Calculations with PBEsol+D3(BJ) in GPAW are used to determine the biaxial strain in the (0001) plane at which the density of Zn4TeSe2S (P3m1) equals 5.385 g/cm³, within 0.009 g/cm³. Runs can be performed at 0, +0.8, +1.6 and +2.4 %, and at no other setting.

A first calculation at 0 % gives 5.439 g/cm³. It is known that stretching a crystal usually lowers its density. As the value was too high, the search moved to +1.6 %, and the result was 5.323 g/cm³. Linear estimation from the last two runs places the target near +0.74 %. The closest available setting, +0.8 %, gives 5.381 g/cm³. This lies within the tolerance of the target value, and the search ends here.